We look for a crystal with a band gap of 2.149 eV, within 0.200 eV, among 12 crystals of space group C2/m that contain oxygen. Each candidate is calculated separately with r2SCAN, using GPAW. Before these calculations, all structures were relaxed with PBE. The mean atomic mass of each candidate is known beforehand and appears in the table below.

```
candidate     mean atomic mass (u)
ZnAl2Ga2CdO8                 35.66
TlBiSeO                     127.08
InAu7O4                     129.80
In2Ge2O7                     44.26
Sr2SnPbO6                    59.71
ZnGa4CdO8                    41.76
HfCdO3                       67.78
Sr2HfSnO6                    56.84
CuAgO2                       50.85
Al2O3                        20.39
InCu7O4                      51.97
MgH4Cl2O2                    14.58
```

The search is guided by a trend seen in earlier results for crystals of space group C2/m that contain oxygen, where a higher mean atomic mass mostly comes with a smaller band gap. We begin with Sr2SnPbO6, for which the calculation gives 1.196 eV. As the result falls short of the target, we turn to a crystal with a lower mean atomic mass, namely ZnGa4CdO8 (41.76 u), which yields 1.276 eV. To raise the value toward the target, we move to a lower mean atomic mass with Al2O3, whose mean atomic mass is 20.39 u. Its result is 5.330 eV. Joining the last two results with a straight line points to a mean atomic mass of about 37.16 u. Among those still untried, ZnAl2Ga2CdO8 (35.66 u) is nearest, and its result is 2.225 eV. The result falls within the tolerance, so this crystal is the one sought, found after four runs.